## Finding the biaxial strain in the (001) plane at which Sr2TiNbO6 (P4/mmm) reaches a target mean nearest-neighbour distance

The biaxial strain in the (001) plane is sought at which the mean nearest-neighbour distance of Sr2TiNbO6 (P4/mmm) reaches 2.1275 Å, within 0.0005 Å. This is answered by calculations with PBEsol in VASP. The runs are limited to 0, +0.5, +1 and +1.5 %.

First, 0 % is tried. It gives 2.1237 Å. +1 % is chosen next. The reason is that the current value is too low and stretching a crystal usually moves its atoms apart. The run at +1 % gives 2.1303 Å. The target is placed at about +0.58 % by a straight line through the last two runs. The run at +0.5 %, the nearest setting, gives 2.1275 Å. The result is close enough to 2.1275 Å, and the search is complete.